Calculations with PET-OMAD-S in UPET 0.3.1 are used to identify which of 12 films with (11-20) faces has a surface energy of 1.77 J/m², to within 0.08 J/m². They are done one candidate at a time.

Values of the mean nearest-neighbour distance from earlier calculations are available for all candidates and are listed below.

| candidate | crystal structure | film | mean nearest-neighbour distance (Å) |
|---|---|---|---|
| MgZnSe2(11-20) | R3m | 10.2 Å | 2.44 |
| CsCd4As3(11-20) | R-3m | 9.0 Å | 2.77 |
| GaInSbAs(11-20) | P3m1 | 6.5 Å | 2.55 |
| Zn3CdHgS5(11-20) | R3m | 5.9 Å | 2.33 |
| AlInP2(11-20) | R3m | 6.1 Å | 2.39 |
| MgHgTe2(11-20) | R3m | 4.6 Å | 2.73 |
| Al2CS(11-20) | R-3m | 4.8 Å | 2.03 |
| Al2SbAs(11-20) | R3m | 4.2 Å | 2.47 |
| NbMoN2(11-20) | P-6m2 | 5.8 Å | 2.06 |
| TiNbCN(11-20) | R3m | 4.6 Å | 2.08 |
| Li3GaIn(11-20) | R3m | 9.0 Å | 2.72 |
| MgCdAsCl(11-20) | P3m1 | 4.4 Å | 2.47 |

For films with (11-20) faces, earlier results indicate that a larger mean nearest-neighbour distance mostly goes with a lower surface energy, and the choice of candidates is guided by this.

We begin with Zn3CdHgS5(11-20), which gives 0.39 J/m².

Too low. We move to a smaller mean nearest-neighbour distance and take Al2CS(11-20), whose mean nearest-neighbour distance is 2.03 Å. The result is 1.72 J/m².

The result falls within the tolerance, and the search among the crystals stops here after two runs.